Which of 12 crystals that contain tin has a minimum direct gap of 2.0 eV, within 0.1 eV? We calculate the minimum direct gap with rev-vdW-DF2 in VASP 6.6.1, one candidate at a time. We know the mean nearest-neighbour distance of each candidate from earlier calculations, and the table shows these values.

\begin{tabular}{lrr}
\hline
candidate & structure & mean nearest-neighbour distance (Å) \\
\hline
ZrHfSn2S8 & Pm & 2.55 \\
CdSnO2 & Imma & 2.22 \\
SnO & Cmc2\_1 & 2.16 \\
ZnSn7S8 & Cm & 2.56 \\
ZrSnSe3S & P3m1 & 2.67 \\
MgCd2Sn3O6 & P4mm & 2.20 \\
ZrSnS4 & P-3m1 & 2.58 \\
Sn8Te3Se4S & Pm & 2.81 \\
CdSn3O4 & P3m1 & 2.20 \\
Ge3SnS4 & Pm & 2.48 \\
SnPO3 & C2/m & 1.70 \\
SnSO4 & Pnma & 1.63 \\
\hline
\end{tabular}

To choose among the candidates, the search uses what earlier results show for crystals that contain tin, namely that a larger mean nearest-neighbour distance mostly comes with a smaller minimum direct gap.

1. Starting with Ge3SnS4, we find a minimum direct gap of 1.2 eV.
2. This is too low, so the next candidate has a smaller mean nearest-neighbour distance: SnO, with 2.16 Å. It gives 1.7 eV.
3. The result lies below the target. We therefore turn to SnPO3, whose mean nearest-neighbour distance of 1.70 Å is smaller, and obtain 2.0 eV.

So the search ends here, with the crystal it looks for.